Target: a phonon-limited resistivity at 300 K of 11.7 μΩ cm for MoSi2 (I4/mmm), within 0.1 μΩ cm. Parameter: pressure. Method: r2SCAN in the unnamed code. Settings other than 0, 3, 6, 9 and 12 GPa cannot be run.

The search starts at 0 GPa, with a result of 14.4 μΩ cm.

Starting from an end setting gave a result that is too high. The search therefore proceeds in the one direction left open, to 6 GPa, where the result is 12.8 μΩ cm.

The linear estimate is 10.1 GPa. The next run is therefore at 9 GPa, and it gives 12.2 μΩ cm.

A straight line through the last two points meets the target at about 11.5 GPa, so the next run is at 12 GPa, the nearest available setting. It gives 11.7 μΩ cm.

The deviation from the target is within the tolerance, which ends the search.